The aim is a lattice parameter a of 3.8801 Å for AgAsSe2 (R-3m), within 0.0010 Å, and the pressure needed for it is determined by calculation (r2SCAN, VASP). The runs are limited to 0, 0.5, 1, 1.5 and 2 GPa, and no other settings can be calculated.

A first run was made at 0.5 GPa, giving 3.8837 Å. It is known that pressure usually shortens the lattice parameters. As the current value is too high, 1 GPa is chosen for the next run, and a value of 3.8764 Å is obtained. The target of 3.8801 Å lies between the results for 0.5 GPa and 1 GPa, which are neighbouring settings, but neither result is within the tolerance. The closest result, 3.8837 Å, is obtained with 0.5 GPa. A straight line between the two results reaches the target at about 0.75 GPa.